Target: a volume per atom of 18.57 Å³ (tolerance 0.07 Å³) for WMoSe2S2 (P-6m2), to be reached by adjusting the biaxial strain in the (0001) plane. Method PBE+D3(BJ), code VASP 6.6.1. The available settings are -4.5, -3, -1.5 and 0 %, and runs at any other setting are not possible.

The first run, at -1.5 %, gives 18.08 Å³. The search moves to 0 %, because the value is too low and stretching a crystal usually gives it more volume. At 0 % the result is 18.53 Å³. This is within the tolerance, and the search ends after two runs.